### Search over pressure for a chosen minimum direct gap of ZnSnO2 (P4mm)

A minimum direct gap of 1.415 eV, within 0.008 eV, is targeted for ZnSnO2 (P4mm) by varying the pressure. All runs were made in VASP with r2SCAN+D3(BJ). Calculations can be carried out at 0, 1, 2 and 4 GPa only.

A first calculation was made at 0 GPa, giving 1.458 eV. A result that is too high at the edge of the range leaves only one direction open. Accordingly, 1 GPa was chosen next, giving 1.436 eV. A straight line through the last two runs reaches the target at about 2.0 GPa. The nearest available setting is 2 GPa, which gives 1.398 eV. Neither 1 GPa nor 2 GPa gives a result within tolerance, although the target of 1.415 eV lies between them and no setting exists in between. The nearer of the two is 2 GPa, at 1.398 eV. Interpolating linearly, the target would be reached at about 1.6 GPa.